The question is at which pressure the lattice parameter c of RbPb2I5 (I4/mcm) reaches 14.2876 Å, within 0.0700 Å. Calculations with PBEsol in VASP answer it. Runs are available only at 0, 2, 4 and 6 GPa.

Run one is at 0 GPa and gives 15.4692 Å. The last result was too high. The next setting was chosen on the side indicated by a known effect. That effect is that pressure usually shortens the lattice parameters. With 2 GPa, the value is 14.6725 Å. The last step went the right way but not far enough. The next run is at 4 GPa. It gives 14.3003 Å. The target of 14.2876 Å is reached within the tolerance. The search ends here after three runs.